## Adjusting the biaxial strain in the (001) plane to set the volume per atom of Ni5Pt3Si5Ge3 (Pm)

To find the biaxial strain in the (001) plane for which the volume per atom of Ni5Pt3Si5Ge3 (Pm) equals 13.97 Å³ within 0.01 Å³, we run a series of SevenNet-l3i5 calculations in SevenNet. We can run calculations at 0, +0.5, +1 and +1.5 %, and at no other settings.

We start at 0 %, which gives 13.90 Å³.

It is well established that stretching a crystal usually gives it more volume. With the current value too low, the sensible next choice is +0.5 %, and it yields 13.93 Å³.

From a linear estimate based on the last two runs, the target lies at about +1.17 %. Running at +1 %, the nearest available setting, yields 13.97 Å³.

This meets the tolerance, and the search ends here, having taken three runs in total.